I wanted to find the biaxial strain in the (0001) plane at which LuYO3 (P-3m1) has a mean nearest-neighbour distance of 2.251 Å, give or take 0.001 Å, and used PET-MAD-S 1.6 in UPET to get there. For this I'm restricted to runs at -0.5, 0, +0.5 and +1 %.

At 0 % the first calculation gives 2.243 Å. So far the value is too low. We know that stretching a crystal usually moves its atoms apart, so the next setting I tried was +1 %. It gave 2.258 Å.

From a linear estimate on the last two runs, the target should be at about +0.53 %. I went with +0.5 %, the nearest option, and it gives 2.251 Å. Since this is within the tolerance, I ended the search here.